Which of 10 crystals that contain bismuth has a band gap of 2.227 eV, within 0.100 eV? The band gap is calculated with PBE in Quantum ESPRESSO, one candidate at a time. Relaxation of the structures had been done earlier, with LDA. The mean atomic mass of each candidate, known beforehand, is listed below.

| candidate | structure | mean atomic mass (u) |
|---|---|---|
| NaTi2BiO6 | P4mm | 42.37 |
| Sc2AlBiO6 | R3 | 42.19 |
| NbPb2BiO6 | Pmm2 | 81.23 |
| Li2BiCl5 | I4/m | 50.01 |
| Ba2TaBiO6 | P4/mmm | 76.06 |
| GaIn2BiO6 | R3 | 60.43 |
| Ba3NaBiO6 | R-3c | 67.27 |
| LiLaBi2O7 | I-4m2 | 61.44 |
| La2TiBiO6 | P4/mmm | 63.07 |
| GaBi | CsCl type | 139.35 |

In earlier results for crystals that contain bismuth, mean atomic masses and band gaps mostly move in opposite directions: a higher mean atomic mass, a smaller band gap. The selection follows this trend.

We start with NbPb2BiO6 and obtain 1.385 eV.

The value falls short of the target, so the next candidate has a lower mean atomic mass. GaIn2BiO6, at 60.43 u, gives 1.776 eV.

The result is below the target. We move to a lower mean atomic mass and take Li2BiCl5 (50.01 u), which gives 2.255 eV.

This crystal matches the target value 2.227 eV, so the search stops after three runs.